The task is to find, among 12 crystals that contain sulfur, one whose heat capacity at 300 K is 23.62 J/(K·mol of atoms) to within 0.08 J/(K·mol of atoms). Each candidate is calculated in turn with PBEsol in VASP 6.6.1.

Before the search, we gather the volume per atom of each candidate from earlier calculations into a table.

```
candidate  structure  volume per atom (Å³)
Bi2SO2         P-3m1                18.196
Zn3HgS4        P-43m                20.665
In2CdS4          I-4                25.219
ZnCd2S3        I-4m2                22.821
La4TeS3        Pm-3m                26.743
NaInS2          R-3m                20.735
YTlS2           R-3m                25.039
In2S3           R-3c                21.972
ZnCdSeS          R3m                23.502
Zn4S3O         P-43m                17.160
HfS2           Fd-3m                22.045
ZnBeS2          P3m1                16.686
```

We can be guided by a trend seen before in crystals that contain sulfur: those with a larger volume per atom mostly have a higher heat capacity at 300 K.

Starting with In2S3, we find a heat capacity at 300 K of 23.30 J/(K·mol of atoms). The result is below the target. The next candidate should have a larger volume per atom, so we take ZnCd2S3 (22.821 Å³) and obtain 23.02 J/(K·mol of atoms). Contrary to the rule of thumb, ZnCd2S3 takes us further from the target. Other factors besides the volume per atom must play a role, and we carry on. We are below the target, so we move to YTlS2, with a larger volume per atom of 25.039 Å³. Its result is 24.20 J/(K·mol of atoms). From a straight line through the last two results we estimate a volume per atom of 23.949 Å³. The nearest candidate left is ZnCdSeS, with 23.502 Å³, giving 23.57 J/(K·mol of atoms). This crystal meets the requirement, and we stop here after four runs.